We look for the biaxial strain in the (001) plane that brings the density of NaAlSi (P4/nmm) to 2.15 g/cm³, to within 0.01 g/cm³, with PBEsol+D3(BJ) calculations run in GPAW 26.7.0. The available settings are -2, -1, 0, +1 and +2 %, and no others.

The run at 0 % comes first and returns 2.21 g/cm³. The current result is too high. Because stretching a crystal usually lowers its density, the step goes to +1 %. It gives 2.18 g/cm³. A straight line through the last two runs reaches the target near +2.0 %. The nearest available setting is +2 %, which gives 2.15 g/cm³. That meets the target 2.15 g/cm³ within the tolerance. Search complete after three runs.